For Al3AsP2 (P3m1), find the pressure that gives a volume per atom of 20.7 Å³, to within 0.1 Å³. You compute each setting with GFN1-xTB in tblite 0.8.0. You can run the calculation only at 0, 1, 2 and 4 GPa.

You start at 0 GPa and obtain 21.5 Å³.

The current value is too high. From physics we know that pressure lowers the volume per atom, so 2 GPa is the sensible next choice. It yields 20.9 Å³.

The value moved toward the target but did not reach it. You continue to 4 GPa and get 20.4 Å³.

No setting reaches the target of 20.7 Å³. The neighbouring settings 2 GPa and 4 GPa give results on either side of it, but neither lies within the tolerance. The closer one is 2 GPa, with 20.9 Å³. A straight line between the two results crosses the target at about 2.8 GPa.